The question is which share of Sr replaced by Ca brings the lattice parameter a of Sr2LiPt (Cm) to 7.50 Å, within 0.01 Å. Calculations with r2SCAN in the unnamed plane-wave code answer it. The available settings are 0, 33.3, 50, 83.3 and 100 %. No others can be run.

Run one is at 83.3 %. It gives 7.41 Å. That is too low. The direction is not yet clear, so a second run follows at 50 %. It gives 7.50 Å. This run, at 50 %, hits the target with 7.50 Å.